The question was which of 8 crystals of four elements had an effective hole mass of 2.11 mₑ, within 0.07 mₑ. We calculated the effective hole mass one candidate at a time, with r2SCAN in VASP.

The minimum direct gap of every candidate was already known from earlier calculations. Here they are.

| candidate | minimum direct gap (eV) |
|---|---|
| HfGeSn2O8 (Cmm2) | 2.6 |
| Rb2NaSbCl6 (Fm-3m) | 3.6 |
| MgCd2Hg3S6 (P3m1) | 0.6 |
| SrCaCd4As4 (C2/m) | 0.7 |
| Al3SbAsP (Cm) | 1.2 |
| Sc6AlGaN8 (C2) | 1.0 |
| ZrHf2TiO8 (Cmmm) | 3.0 |
| ZnInSiN3 (Cc) | 2.3 |

We relied on a trend seen in crystals of four elements. Where the minimum direct gap was larger, the effective hole mass was mostly larger too. The next candidate was picked on that basis.

The first candidate was MgCd2Hg3S6. Its effective hole mass came out as 0.27 mₑ. Below the target. A crystal with a larger minimum direct gap was needed. We took ZrHf2TiO8 (3.0 eV), which gave 2.06 mₑ. With 2.06 mₑ, ZrHf2TiO8 was close enough to 2.11 mₑ. The search used two runs.